For HfTiPb2O6 (P4/mmm), the pressure is varied until the lattice parameter a reaches 3.998 Å within 0.003 Å, with each run calculated by PBEsol in VASP. The choice is limited to 0, 2, 4 and 8 GPa, because runs were possible only at these settings.

Starting at 2 GPa gives a value of 4.013 Å.

Up to this point the value was too high. It is known that pressure usually shortens the lattice parameters, so the search moved to 4 GPa and obtained 4.000 Å. This is within the tolerance, so the search ended after two runs.